# Looking for a target elastic constant C12 among crystals that contain hafnium

Which of these 8 crystals that contain hafnium reaches an elastic constant C12 of 153 GPa (within 3 GPa)? We check one candidate after another with PET-OMAD-S calculations in UPET.

Here is the formation energy of each candidate, taken from earlier calculations.

```
candidate  structure  formation energy (eV/atom)
ZrHf3Mo8         R3m                       -0.15
HfTi2N3       I4/mmm                       -1.94
HfAu2         I4/mmm                       -0.62
Hf3Pd5        P4/mmm                       -0.79
Hf2TiN3       I4/mmm                       -1.93
Hf2TaC3       I4/mmm                       -0.94
HfTaMo2       P4/mmm                       -0.07
HfNb2          P-3m1                        0.08
```

To choose among the candidates, we lean on earlier results for crystals that contain hafnium. In those, a higher formation energy mostly came with a lower elastic constant C12.

First up is Hf3Pd5, with an elastic constant C12 of 164 GPa. That is too high, so we pick a crystal with a higher formation energy next: HfAu2, whose formation energy is -0.62 eV/atom. It gives 172 GPa. HfAu2 does not follow the rule of thumb: its result moved away from the target. So the formation energy is not everything, and we continue. To bring the value down, we choose a crystal with a higher formation energy, namely ZrHf3Mo8 (-0.15 eV/atom). The result is 151 GPa. So this crystal matches within the tolerance, and the search stops here.